## Maximum zone-centre phonon frequency without LO shift of ScInO3 (R-3) as a function of biaxial strain in the (0001) plane

We determine, with PBEsol calculations in VASP 6.6.1, the biaxial strain in the (0001) plane that brings the maximum zone-centre phonon frequency without LO shift of ScInO3 (R-3) to 604 cm⁻¹ within 1 cm⁻¹. The available settings are limited to -1, -0.5, 0, +0.5 and +1 %.

A first calculation at +0.5 % gives 597 cm⁻¹.

The result is too low. With only one point the direction is unknown, so the next run is at 0 %, giving 604 cm⁻¹. With this result inside the tolerance, the search is complete after two runs.